Target: a work function of 3.854 eV for YSi2 (P6/mmm), within 0.030 eV. Parameter: thickness of a film with (11-20) faces. Method: PBEsol in VASP. Calculations are available only at the following settings: 4.1, 6.1, 8.1 and 10.2 Å.

At 4.1 Å, the calculated value is 4.362 eV. Starting from an end setting gave a result that is too high. The search therefore proceeds in the one direction left open, to 6.1 Å, where the result is 4.068 eV.

Continuing in the same direction, a run at 8.1 Å gives 3.977 eV. The last step went in the right direction but not far enough, so the next run is at 10.2 Å. It gives 3.846 eV. The result is within the tolerance, so no further runs are needed. Total: four runs.